Screening point defects in crystals that contain tin for a target value of maximum gap near the Fermi level

The task is to find one of 17 point defects in crystals that contain tin whose maximum gap near the Fermi level is 0.495 eV, within 0.070 eV. The maximum gap near the Fermi level is obtained from calculations with r2SCAN in VASP 6.6.1, made for a single candidate at a time.

The table below gives the distance to the site's neighbours of every candidate, taken from earlier calculations.

```
candidate   crystal structure                             defect  mean distance to neighbours (Å)
Si3Ge5Sn2                  C2                            6.67% C                           2.1317
TiSn3S8                  R-3m         In-doped, cell of 24 atoms                           2.6271
ZrPdSn           half-Heusler          P-doped, cell of 24 atoms                           2.6521
Si5SnN8                    Pm                            12.5% O                           1.6840
ThPdSn           half-Heusler         Zr-doped, cell of 24 atoms                           2.8041
Ca3SnO                  Pm-3m                             25% Bi                           3.4516
Si2Ge3SnN8                 Pm                            12.5% C                           1.9596
BaAg2SnS4                I222         Sb-doped, cell of 32 atoms                           2.4991
Sr2SnO4                  Cmce         Bi-doped, cell of 28 atoms                           2.2004
SiGe2Sn                 I-42d         As-doped, cell of 32 atoms                           2.5746
Zn2Sn3O8               P6_3mc         Al-doped, cell of 26 atoms                           1.8527
SnPb4Te5                 R-3m         Bi-doped, cell of 30 atoms                           3.2070
Si5GeSnC5                  R3          B-doped, cell of 24 atoms                           1.6974
Si3Sn3N8                   C2         Ga-doped, cell of 28 atoms                           1.9859
GeSnTeS                   R3m         Se-doped, cell of 28 atoms                           2.6237
Si4SnC5                 I-4m2         As-doped, cell of 50 atoms                           2.2401
Hf2GeSnO6                   –  Zr-doped, sheet, cell of 30 atoms                           2.0991
```

Earlier results for point defects in crystals that contain tin show that those with a larger distance to the site's neighbours mostly have a smaller maximum gap near the Fermi level. This guides the choice among the candidates.

We begin with Al-doped Zn2Sn3O8, for which the calculation gives 1.764 eV. To bring the result down, a crystal with a larger distance to the site's neighbours is chosen, namely In-doped TiSn3S8 at 2.6271 Å, and it yields 0.880 eV. The last two results, read as a straight line, place the target at a distance to the site's neighbours of about 2.9644 Å. This points to Zr-doped ThPdSn, the nearest of the remaining candidates at 2.8041 Å, which gives 0.452 eV. The value lies within the tolerance, so this is the crystal the search was meant to find.